It is to be determined at which share of Rh replaced by Co a density of states near the Fermi level of 0.56 states/eV per atom ± 0.01 states/eV per atom is obtained for HfRh3Ir3As4 (Amm2). PBE calculations are run in VASP for this. Only the settings 0, 33.3, 66.7 and 100 % can be used for the runs.

A starting run at 0 % yields 0.51 states/eV per atom.

Too low a value was returned by the first run, made at an extreme setting. This left settings on a single side, of which 33.3 % was taken next. It gave 0.56 states/eV per atom. The target of 0.56 states/eV per atom is reached within the tolerance. No further settings were tried.